For Si2SnO6 (C222), we looked for the biaxial strain in the (001) plane at which the density was 2.927 g/cm³, give or take 0.004 g/cm³. We ran CHGNet 0.3.0 in the chgnet package at one setting after another. We could only run calculations at -2.4, -1.2, 0, +1.2 and +2.4 %, so we limited the search to these settings.

The first run, at 0 %, gave 2.962 g/cm³. We were too high at this stage. Since stretching a crystal usually lowers its density, we moved to +1.2 %, on the side that should correct this. That run gave 2.943 g/cm³. A linear estimate from the last two runs put the target near +2.2 %. We used +2.4 %, the closest setting we could take, and obtained 2.928 g/cm³. This met the target of 2.927 g/cm³ within the tolerance, so we stopped.